The question here is at which share of O replaced by N the lattice parameter c of BaTiO3 (R3m) reaches 7.1197 Å, within 0.0050 Å. We answer it with MACE-MPA-0 calculations in MACE 0.3.16. The available settings for this search are 0, 4.76, 8.33 and 16.67 %, so the answer has to be taken from these alone.

We begin at 0 %, which yields 7.0790 Å.

With the first run at the extreme setting and its value too low, there is no room to move outward. The search proceeds with 8.33 % and obtains 7.1197 Å.

The search is therefore complete after two runs.